Which strain along [100] under uniaxial stress gives SnSiO4 (P2) a minimum direct gap of 2.873 eV, to within 0.008 eV? r2SCAN runs in the unnamed plane-wave code settle this. The crystal structures were relaxed beforehand with PBEsol. Runs are possible only at the following settings: -1.5, 0, +1.5 and +3 %.

At 0 % the first run gives 2.837 eV. The result falls short of the target. A second run, at +1.5 %, shows the direction and gives 2.786 eV. Drawing a straight line through the last two results puts the target near -1.1 %. The run at -1.5 %, the nearest setting, gives 2.877 eV. The result is close enough to 2.873 eV, and the search is complete after three runs.